Strain along [001] under uniaxial stress as a control on the minimum direct gap of CaCdBr4 (P2/m)

At which strain along [001] under uniaxial stress does the minimum direct gap of CaCdBr4 (P2/m) reach 4.063 eV, within 0.005 eV? I answer this question with calculations using HSE06@PBE in GPAW 26.7.0. The geometries come from an earlier relaxation with PBE+D3(BJ). Calculations are available only at the following settings: -3, -1.5, 0, +1.5 and +3 %.

The run at 0 %, with which I began, gives 4.135 eV.

That is too high, but from one point alone I cannot tell which direction lowers it. I therefore tried +3 % and obtained 4.061 eV.

With this result inside the tolerance, no further runs are needed. The search took two runs.

If I interpolate between the runs, the value 4.063 eV itself corresponds to about +2.92 %.